Let us ask at what strain along [100] under uniaxial stress the uniaxial stress of Sc4InN5 (C2/m) equals −3.4 GPa, allowing a tolerance of 0.7 GPa. The answer comes from calculations with PBEsol, made in Quantum ESPRESSO 7.5. Only a discrete set of settings can be examined here, namely -2, -1, +1 and +2 %.

Starting at +2 %, we find 7.2 GPa. The value so far is too high. Since more stretching needs more tensile stress, the next setting lies on the side that corrects this, and it is +1 %. It gives 3.6 GPa. A straight line through the last two points meets the target at about −0.9 %. The nearest available setting, −1 %, yields −3.7 GPa. With this result inside the tolerance, the search is complete. It took three runs.